We search 11 crystals of space group P1 for a bulk modulus of 191.0 GPa, within 3.0 GPa, calculating one candidate at a time with PET-OMAD-S in UPET 0.3.1. Earlier calculations provide the mean nearest-neighbour distance for each of the candidates, which we collect in the table below.

```
candidate	mean nearest-neighbour distance (Å)
MgZn3Si4N8	1.82
Si4SnC	2.03
Ga2CuAgSe4	2.39
Al3In3AsP5	2.41
GePbBi2Te5	2.95
ZnCdHg10Te12	2.72
ZnHg2SeS2	2.41
BeAg2SiS4	2.19
LiZnPTeSe3	2.33
Si5GeSn2	2.41
Ga7Sb3As2P2	2.44
```

Earlier results for crystals of space group P1 show that those with a larger mean nearest-neighbour distance mostly have a lower bulk modulus, and we use this to guide the choice of the next candidate. The search starts with BeAg2SiS4, for which the result is 71.5 GPa. That is too low, so the next candidate should have a smaller mean nearest-neighbour distance: MgZn3Si4N8, with 1.82 Å, which gives 192.9 GPa. This is the crystal we were looking for, so the search ends here after two runs.